### A search among crystals of space group P-3m1 for a given maximum zone-centre phonon frequency without LO shift: progress report

Which of the 12 crystals of space group P-3m1 reaches a maximum zone-centre phonon frequency without LO shift of 245 cm⁻¹, within 20 cm⁻¹? We answer this by calculating candidates one at a time with PET-OMat-S in UPET 0.3.1.

We start from the volume per atom of each candidate, which earlier calculations provide:

```
candidate,volume per atom (Å³)
Mg2ZnTeSe2,22.26
YInN2,13.89
Ti3Al2W3C4,12.47
HfTi2N3,10.36
CaSn2Sb2,32.14
Al3Ni2,13.80
CdPb2Te3,33.18
Zr4In2BO,18.91
La2O3,16.59
Fe2Pd,13.33
Hf2V,19.70
Na2NiGeO4,13.43
```

Earlier results for crystals of space group P-3m1 show that those with a larger volume per atom mostly have a lower maximum zone-centre phonon frequency without LO shift. We use this to guide the choice of candidates.

1. The first candidate is Na2NiGeO4, and its maximum zone-centre phonon frequency without LO shift comes out as 534 cm⁻¹.
2. That is too high, so the next candidate should have a larger volume per atom. We chose Mg2ZnTeSe2, whose volume per atom is 22.26 Å³, and it gives 264 cm⁻¹.

With this value inside the tolerance, the search is complete and this crystal is the answer.